## The biaxial strain in the (001) plane that gives Cr2Mo5 (Fmmm) a chosen density

The task is to find a biaxial strain in the (001) plane for Cr2Mo5 (Fmmm). At that biaxial strain in the (001) plane, the density should be 9.24 g/cm³, within 0.01 g/cm³. Calculations with MACE-MPA-0 in MACE 0.3.16 answer this. The settings at which a calculation may be performed are restricted to -1, 0, +1 and +2 %.

The first result is 9.51 g/cm³. It comes from the run at -1 %. So far the result was too high. It is known that stretching a crystal usually lowers its density. That pointed to +1 % as the next setting. The run gave 9.33 g/cm³. A linear estimate from the last two runs points to about +2.0 %. The run at +2 % is the nearest possible. Its value is 9.25 g/cm³. The value is close enough to the target. No further runs are needed.